Among 10 crystals that contain antimony, the one with a shear modulus of 27.5 GPa, within 0.7 GPa, was sought by calculating one candidate after another with PET-OMAD-S in UPET 0.3.1.

Known from earlier work, the volume per atom of each candidate appears in the table below.

<table>
<tr><th>candidate</th><th>structure</th><th>volume per atom (Å³)</th></tr>
<tr><td>InSbS2</td><td>R-3m</td><td>23.64</td></tr>
<tr><td>Ga5SbAs2P2</td><td>R3m</td><td>22.68</td></tr>
<tr><td>Al5InSb5As</td><td>Cm</td><td>28.79</td></tr>
<tr><td>AlIn4Sb3As2</td><td>R3m</td><td>30.89</td></tr>
<tr><td>Ga3InBiSb2P</td><td>Cm</td><td>28.30</td></tr>
<tr><td>Ga5SbAsP3</td><td>R3m</td><td>22.13</td></tr>
<tr><td>KMgSb</td><td>P4/nmm</td><td>31.06</td></tr>
<tr><td>In3B4Sb4As3</td><td>R3m</td><td>21.80</td></tr>
<tr><td>In6SbP5</td><td>Cm</td><td>26.75</td></tr>
<tr><td>Al2Ga2Sb3P</td><td>P3m1</td><td>26.43</td></tr>
</table>

For crystals that contain antimony, previous results indicate that the shear modulus is mostly lower when the volume per atom is larger, and the search made use of this.

The search begins with Ga5SbAsP3, which gives a shear modulus of 36.5 GPa.

To bring the value down, the search moves to a larger volume per atom and takes Al2Ga2Sb3P (26.43 Å³), which gives 28.6 GPa.

A linear estimate from the two latest results places the target near a volume per atom of 27.03 Å³, so In6SbP5, whose volume per atom of 26.75 Å³ is the closest among those remaining, is next. It gives 27.4 GPa.

That matches 27.5 GPa within the tolerance, so this crystal is the one being looked for.